# AlIn5P6 (Pmm2): the share of P replaced by As that gives a chosen band gap

For AlIn5P6 (Pmm2), the share of P replaced by As is sought at which the band gap equals 1.124 eV to within 0.070 eV. The runs use r2SCAN in GPAW. Calculations can be done at 0, 33.3, 66.7, 83.3 and 100 % and at no other setting.

The first run, at 100 %, gives 0.418 eV. A value that is too low at the outermost setting leaves a single direction open. The search therefore continues with 83.3 % and obtains 0.484 eV. The direction was right, but the step was too short. A run further on, at 66.7 %, gives 0.687 eV. A straight line through the two latest results crosses the target near 31 %. The closest available setting is 33.3 %, and it yields 1.000 eV. Moving in the same direction, since the last step did not go far enough, the next run at 0 % yields 1.352 eV. The neighbouring settings 0 % and 33.3 % give results on either side of 1.124 eV, but neither lies within the tolerance. The closer of the two is 33.3 %, with 1.000 eV. A straight line between the two results reaches 1.124 eV at about 22 %.